Sifting through crystals that contain niobium in pursuit of a given formation energy

Calculations with PBE in VASP 6.6.1, made one candidate at a time, are used to find which of 13 crystals that contain niobium reaches a formation energy of -2.91 eV/atom, within 0.10 eV/atom. For every candidate, the mean atomic mass is known in advance:

```
candidate   structure  mean atomic mass (u)
TaNb2C3         P-6m2                 67.13
LaNbAl2O7        Cmcm                 36.16
YNbO4          I4_1/a                 40.97
NbV2N3          P-6m2                 39.47
NbNiP            Pnma                 60.86
Sr2NbPbO6      P4/mmm                 57.13
Ta2NbBiO10         Pm                 58.84
NbMo3N4         Pm-3m                 54.60
Nb3CN2           Pmmm                 53.12
NbGe2            Pnma                 79.39
Nb3CrO8          Immm                 38.23
Ba3ZrNb2O9      P-3m1                 55.53
LaNbSn2O6      P4/mmm                 56.52
```

The choice is guided by what earlier results show for crystals that contain niobium: those with a higher mean atomic mass mostly also have a higher formation energy.

First up is Ta2NbBiO10: its formation energy comes out at -2.23 eV/atom. That is too high, so the next candidate should have a lower mean atomic mass: Nb3CN2, with 53.12 u. It gives -0.88 eV/atom. Contrary to the rule of thumb, Nb3CN2 takes us further from the target, a reminder that the mean atomic mass is not the whole story. We carry on. To bring the value down, the next choice has a lower mean atomic mass: LaNbAl2O7, at 36.16 u, giving -2.92 eV/atom. With that result, the search has found its crystal, after three runs.